Screening crystals that contain tungsten by mean nearest-neighbour distance

The question is which of 9 crystals that contain tungsten comes within 0.0200 Å of a mean nearest-neighbour distance of 2.3978 Å. Calculations with PET-OMAD-S+D3(BJ) in UPET 0.3.1 check one candidate at a time. The mean atomic mass of every candidate is already known:

<table>
<tr><th>candidate</th><th>mean atomic mass (u)</th></tr>
<tr><td>W2MoSi6 (C222)</td><td>70.2</td></tr>
<tr><td>WSeS (Imm2)</td><td>98.3</td></tr>
<tr><td>HfWO5 (I4mm)</td><td>63.2</td></tr>
<tr><td>W3MoSe6S2 (P3m1)</td><td>98.8</td></tr>
<tr><td>W2SeS3 (Cm)</td><td>90.5</td></tr>
<tr><td>WO2 (P6_3/mmc)</td><td>71.9</td></tr>
<tr><td>WMoSe2S2 (Cm)</td><td>83.6</td></tr>
<tr><td>TiWO5 (I4mm)</td><td>44.5</td></tr>
<tr><td>WSeS (P3m1)</td><td>98.3</td></tr>
</table>

Among crystals that contain tungsten, earlier results show that a higher mean atomic mass mostly goes with a larger mean nearest-neighbour distance. This guides the choice.

The search begins with HfWO5, whose mean nearest-neighbour distance is 1.8623 Å. The result stays under the target. The next candidate, W3MoSe6S2, has a higher mean atomic mass (98.8 u) and gives 2.4685 Å. That is too high, so the next candidate has a lower mean atomic mass: W2SeS3, at 90.5 u. It gives 2.4081 Å. The search stops at W2SeS3: its value of 2.4081 Å meets the target.